### The electron affinity of films with (11-20) faces: a targeted search

Among 10 films with (11-20) faces, we seek one whose electron affinity equals 3.973 eV within 0.060 eV. The electron affinity is computed with r2SCAN in GPAW, for a single candidate per run.

The following table gives, for each candidate, the band gap as found in earlier calculations.

| candidate | crystal structure | film | band gap (eV) |
|---|---|---|---|
| KAsF6(11-20) | R-3 | 7.4 Å | 6.6 |
| Zn2CdSeS2(11-20) | P3m1 | 7.9 Å | 2.3 |
| BaS(11-20) | NiAs type | 6.6 Å | 1.8 |
| Mg2PCl(11-20) | P-6m2 | 11.2 Å | 2.1 |
| SnPbTeSe(11-20) | R3m | 6.6 Å | 0.6 |
| CuRhO2(11-20) | R-3m | 6.1 Å | 0.3 |
| Sn3TeSeS(11-20) | P3m1 | 6.4 Å | 0.6 |
| CdHgTeS(11-20) | P3m1 | 4.4 Å | 2.2 |
| MgSe(11-20) | wurtzite | 6.3 Å | 3.4 |
| Ca2TeSe(11-20) | R3m | 7.1 Å | 2.7 |

To guide the choice, we rely on a trend seen in earlier results for films with (11-20) faces: where the band gap is larger, the electron affinity is mostly smaller.

The first candidate is Ca2TeSe(11-20). Its electron affinity comes out as 2.386 eV. Too low. The next candidate should have a smaller band gap, so we take CuRhO2(11-20), whose band gap is 0.3 eV. Result: 4.348 eV. Since we are above the target, we move to a larger band gap. SnPbTeSe(11-20), at 0.6 eV, gives 3.945 eV. The search is complete: this is the crystal we were after, found after three runs.